Which of 9 crystals of four elements has a Fermi velocity of 4.372 ×10⁵ m/s, within 0.200 ×10⁵ m/s? We calculate the Fermi velocity with MS2 in GPAW 26.7.0, one candidate at a time. The crystal structures come from an earlier relaxation with PBE. The following table shows the mean atomic mass, known in advance for every candidate.

```
candidate  structure  mean atomic mass (u)
TaCoPtRu        P4mm                 134.0
ZnSiAsP          R3m                  49.8
TaNbCN          P3m1                  75.0
TaAlCoRu        P4mm                  92.0
CdSnSeS       P4/mmm                  85.5
TaNbSiC       P4/mmm                  78.5
NbWSiC        P4/mmm                  79.2
WMoSiC          Pmm2                  80.0
ZrTaCN           R3m                  74.5
```

Earlier results for crystals of four elements guide the search. In these crystals, the Fermi velocity is mostly lower when the mean atomic mass is higher.

Starting with TaCoPtRu, we find a Fermi velocity of 2.133 ×10⁵ m/s. This is too low, so the next candidate has a lower mean atomic mass: TaAlCoRu, with 92.0 u. It gives 2.999 ×10⁵ m/s. The value falls short, so the search moves to a lower mean atomic mass. TaNbCN, at 75.0 u, returns 4.559 ×10⁵ m/s. The crystal thus fulfils the condition, and the search ends after three runs.